### Picking out one of the films with (010) faces with a given electron affinity

The task is to find, among 11 films with (010) faces, a crystal with an electron affinity of 1.474 eV, to within 0.100 eV, calculating one candidate at a time with SCAN in VASP 6.6.1. Before any of this, the structures had been relaxed with a different method, PBEsol.

Here is the band gap for each candidate, taken from earlier calculations:

| candidate | crystal structure | film | band gap (eV) |
|---|---|---|---|
| GeSnN2(010) | Ima2 | 7.7 Å | 1.452 |
| GaInN2(010) | Cm | 8.4 Å | 1.022 |
| CaH2(010) | Pnma | 3.5 Å | 3.829 |
| TiO2(010) | P2_1/c | 7.3 Å | 2.277 |
| Cu2GeSe3(010) | Cc | 17.6 Å | 0.161 |
| Zn3Hg2SeS4(010) | Imm2 | 5.9 Å | 1.372 |
| Mg2SeS(010) | Pmmn | 5.3 Å | 3.027 |
| PbSO3(010) | P2_1/m | 10.6 Å | 3.402 |
| Al4AsP3(010) | Cm | 9.8 Å | 1.212 |
| BaS2(010) | C2/c | 7.0 Å | 1.587 |
| MgGeAs2(010) | Pna2_1 | 4.2 Å | 1.442 |

What guides the choice is a trend in earlier results for films with (010) faces: where the band gap is larger, the electron affinity is mostly smaller.

Beginning with GaInN2(010), we get an electron affinity of 4.673 eV. The value lies above the target. A crystal with a larger band gap should help, so PbSO3(010) (3.402 eV) is next, giving 3.061 eV. We're above the target, so we pick CaH2(010), whose band gap of 3.829 eV is larger. That gives 1.528 eV. With 1.528 eV, CaH2(010) meets the target of 1.474 eV. The search took three runs.